**Screening crystals that contain silicon for a target minimum direct gap**

We look for a crystal with a minimum direct gap of 4.182 eV, within 0.200 eV, among 13 crystals that contain silicon. Each candidate is calculated separately with r2SCAN+rVV10, using VASP 6.6.1. Structural relaxation was carried out in advance with PBE, and the values were calculated for those structures.

The mean atomic mass is already known for each candidate and is listed in the following table.

```
candidate   structure  mean atomic mass (u)
Hf2SiGeO8        Cmm2                  48.8
CdCu2SiTe4      I-42m                  97.2
SiGe4            C2/m                  63.7
Si5GeN8          R-3m                  23.2
Ba2HfSi2O8       P4bm                  49.0
SiGeO4           Cmmm                  27.5
SiGe5            P3m1                  65.2
Si2Sn           P-3m1                  58.3
Si3GeO8          Cmmm                  23.7
TiSiO4           Cmmm                  23.3
Si3N4          P6_3/m                  20.0
ZrSiO4           Cmmm                  30.6
Si2GeN4            Pm                  26.4
```

Earlier results for crystals that contain silicon show that those with a higher mean atomic mass mostly have a smaller minimum direct gap. This trend guides the choice of the next candidate.

Starting with SiGe5, we obtain 0.417 eV. To raise the value toward the target, we move to a lower mean atomic mass with Si3N4, whose mean atomic mass is 20.0 u. Its result is 5.076 eV. A straight line through the last two results puts the target at a mean atomic mass of about 28.7 u. Of the candidates left, SiGeO4 (27.5 u) comes nearest, and it gave 3.590 eV. Joining the last two results with a straight line points to a mean atomic mass of about 24.5 u. Among those still untried, Si3GeO8 (23.7 u) is nearest, and its result is 4.321 eV. This crystal meets the requirement, and the search is complete after four runs.